At which biaxial strain in the (010) plane does the density of MoO3 (Pnma) come to 4.57 g/cm³? The answer is found by calculations with rev-vdW-DF2 in VASP. A deviation of up to 0.01 g/cm³ is accepted. Runs are possible only at the following settings: 0, +0.8, +1.6 and +2.4 %.

The starting setting is 0 %. The calculated value there is 4.68 g/cm³. The current value is too high. It is known that stretching a crystal usually lowers its density. The search therefore moves to +1.6 %, which gives 4.55 g/cm³.

The results at 0 % and +1.6 % bracket the target. The next run therefore uses +0.8 %, which lies between them. It gives 4.62 g/cm³. Between +0.8 % and +1.6 % there is no further setting to try. The target of 4.57 g/cm³ falls between their two results, but both miss the tolerance. The best available setting is +1.6 %, which gives 4.55 g/cm³. A linear estimate puts the target at roughly +1.37 %.